**Tuning the volume per atom of Sc3InN4 (R-3m) by strain along [1-100] under uniaxial stress**

Aim: the strain along [1-100] under uniaxial stress that brings the volume per atom of Sc3InN4 (R-3m) to 12.151 Å³, within 0.010 Å³. Method: PET-OMat-S in UPET 0.3.1. I can run the calculations only at the following settings: 0, +1.2, +2.4 and +3.6 %.

I begin with a run at 0 % and obtain 11.900 Å³. The last run left the value too low. Given that stretching a crystal usually gives it more volume, the next setting should be +1.2 %. With it I get 11.982 Å³. Drawing a straight line through the last two runs puts the target at roughly +3.7 %. I take +3.6 %, the nearest available, and get 12.152 Å³. With this the target is met, and I close the search after three runs.